MgZnO2 (R3m): biaxial strain in the (0001) plane required for a given volume per atom

This report covers a search for the biaxial strain in the (0001) plane that gives MgZnO2 (R3m) a volume per atom of 12.20 Å³ within 0.02 Å³, based on rigid-ion Morse calculations in LAMMPS. The available settings are limited to 0, +0.8, +1.6 and +2.4 %, and no runs are possible in between.

A first run at +1.6 % gives a value of 12.10 Å³.

Status: the value is too low. It is known that stretching a crystal usually gives it more volume. Setting +2.4 % lies on the side this indicates, and its result is 12.21 Å³.

This agrees with the target within tolerance, which ends the search.